Sought among 13 crystals that contain carbon: a density of states near the Fermi level of 0.140 states/eV per atom, within 0.010 states/eV per atom. Candidates are calculated one at a time with LDA in Quantum ESPRESSO. Before these calculations, all structures were relaxed with rev-vdW-DF2. Known mean atomic mass of each candidate:

| candidate | mean atomic mass (u) |
|---|---|
| GePb5C4 (R3m) | 115.67 |
| Si3Ge2PbC2 (P3m1) | 57.59 |
| Tl2PbC2 (P-3m1) | 128.00 |
| Si4GeC3 (R3m) | 27.63 |
| Si4GeC3 (Pmm2) | 27.63 |
| Si4GeC3 (P3m1) | 27.63 |
| SiC (R-3m) | 20.05 |
| Sn2C3 (R3m) | 54.69 |
| Si2SnC (R3m) | 46.72 |
| PtSnPbC (P3m1) | 133.25 |
| Hf2Si3GeC4 (R3m) | 56.19 |
| Sn3C2 (Imm2) | 76.03 |
| Ge2PbC3 (P3m1) | 64.75 |

The search is guided by earlier results for crystals that contain carbon: where the mean atomic mass is higher, the density of states near the Fermi level is mostly higher as well.

For Hf2Si3GeC4, the first candidate, density of states near the Fermi level is 0.181 states/eV per atom. Above the target, so a lower mean atomic mass is tried next. Sn2C3, at 54.69 u, gives 0.154 states/eV per atom. The value is above the target, so the next candidate has a lower mean atomic mass. This is Si2SnC (46.72 u), which gives 0.293 states/eV per atom. The result for Si2SnC runs against the rule of thumb, showing that more than mean atomic mass matters. The search continues. Since the result was above the target, we moved to a lower mean atomic mass and took SiC (20.05 u), which gave 0.139 states/eV per atom. Match found after four runs: this crystal meets 0.140 states/eV per atom within tolerance.